The minimum direct gap of BAs (zinc blende) is calculated at several values of pressure with PBE in ABINIT, until it reaches 3.295 eV to within 0.004 eV. Calculations are available only at 0, 2.5, 5, 7.5 and 10 GPa.

The first run, at 0 GPa, gives 3.248 eV. A value below the target from the first run, taken at an end of the range, leaves only one direction open. Next in that direction is 2.5 GPa, with a result of 3.270 eV. A linear estimate from the last two runs puts the target at roughly 5.3 GPa. The closest setting available is 5 GPa, and it gives 3.292 eV. This lies within the tolerance, so the search ends here.